This search asks which pressure gives Li2ZrMoO6 (R3) a density of 4.74 g/cm³, with a tolerance of 0.02 g/cm³. The answer comes from a series of calculations with PET-OMAD-S in UPET 0.3.1. Only 0, 2.5, 5 and 7.5 GPa are available as settings for the runs, and any answer must be chosen from among them.

We begin with a first run at 0 GPa, which gives 4.64 g/cm³. Because the current value is too low, we need to push it the other way. Here a basic physical fact helps: pressure raises the density. Following it, we choose 2.5 GPa and obtain 4.75 g/cm³. This is close enough to 4.74 g/cm³ to count as a match, so no further runs are needed. In total we made two runs. For a more precise answer, interpolation between the runs puts exactly 4.74 g/cm³ at about 2.27 GPa.